## A search over crystals that contain zinc for a given density of states near the Fermi level

Among 9 crystals that contain zinc, I looked for one with a density of states near the Fermi level of 0.289 states/eV per atom to within 0.040 states/eV per atom. The calculations were done with LDA in ABINIT 10.8.3, one candidate at a time. The structures used here come from an earlier relaxation with PBEsol, not with the method used for these values. The table below gives the known mean atomic mass of each candidate.

```
candidate     structure  mean atomic mass (u)
Zr2ZnPd         Heusler                  88.6
ZnCuP      half-Heusler                  53.3
ZnNiPt2          P4/mmm                 128.6
Sc2ZnPd         Heusler                  65.4
Zn2CdAg         Heusler                  87.8
ZnNiAu2          P4/mmm                 129.5
Hf2ZnPd         Heusler                 132.2
ZnNiCu2          P4/mmm                  62.8
MgZn2Ag         Heusler                  65.7
```

Among crystals that contain zinc, a higher mean atomic mass has mostly gone with a higher density of states near the Fermi level in earlier results. That helped decide which candidate to try. The first candidate was Sc2ZnPd, with a density of states near the Fermi level of 0.653 states/eV per atom. The result lies above the target. The next candidate was ZnCuP, with a lower mean atomic mass of 53.3 u, and it gave 0.072 states/eV per atom. From the two latest results, a straight line suggests a mean atomic mass of roughly 57.8 u. Among the remaining candidates, ZnNiCu2 is closest with 62.8 u. Its result was 0.279 states/eV per atom. That matches the target of 0.289 states/eV per atom within the tolerance, so this is the crystal I was looking for. It took three runs to find it.